# Looking among crystals of three elements for one with a given minimum direct gap

Among 13 crystals of three elements, which one reaches a minimum direct gap of 2.497 eV, within 0.100 eV? Candidates are calculated one by one with optB88-vdW in VASP.

Based on earlier calculations, the candidates have the following volume per atom:

| candidate | structure | volume per atom (Å³) |
|---|---|---|
| GaAlN2 | R-3m | 9.028 |
| HfPbO3 | cubic perovskite | 14.136 |
| ScGaN2 | R-3m | 10.557 |
| Y2AlN3 | P6_3mc | 15.681 |
| ZrAsBr | P3m1 | 26.755 |
| YPO4 | I4_1/amd | 12.045 |
| SrTiO3 | cubic perovskite | 12.095 |
| AlB2N3 | Cmc2_1 | 7.318 |
| AlGaO3 | Imma | 9.329 |
| Mo2SeS3 | P3m1 | 18.940 |
| Ca2TeSe | P-6m2 | 29.347 |
| ScAgF4 | R-3m | 13.274 |
| GeCO4 | I-4 | 11.134 |

To pick the next candidate, it helps that earlier results for crystals of three elements show the minimum direct gap mostly falling as the volume per atom rises: a larger volume per atom tends to mean a smaller minimum direct gap. I began with Y2AlN3 and got a minimum direct gap of 2.354 eV. Since the result is below the target, I picked HfPbO3, with a smaller volume per atom of 14.136 Å³, and got 2.518 eV. This crystal matches 2.497 eV within tolerance, which ends the search.